At which strain along [1-100] under uniaxial stress does the volume per atom of HfPt2Se6 (P-3m1) come to 21.570 Å³, within 0.008 Å³? We answer this with calculations using PBE+D3(BJ) in VASP 6.6.1. Only the settings -1, -0.5, 0, +0.5 and +1 % were available for the calculations.

Our first run is at 0 %, and it comes out at 21.524 Å³. The value so far is too low. Since stretching a crystal usually gives it more volume, the next setting should lie on the side that corrects this, so we try +0.5 %, which gives 21.568 Å³. The result at +0.5 %, 21.568 Å³, is close enough to 21.570 Å³, and the search ends after two runs.